For SiC (wurtzite), we search for the biaxial strain in the (0001) plane that gives an electronic permittivity of 7.12, within 0.01, using PBE as implemented in VASP. We compute this quantity only at 0, +1, +2 and +3 %.

The first run, at 0 %, gives 7.08. The search starts at one end of the range, where the value turns out too low. The remaining settings all lie on one side, and the run with +1 % returns 7.12. This run satisfies the tolerance and completes the search.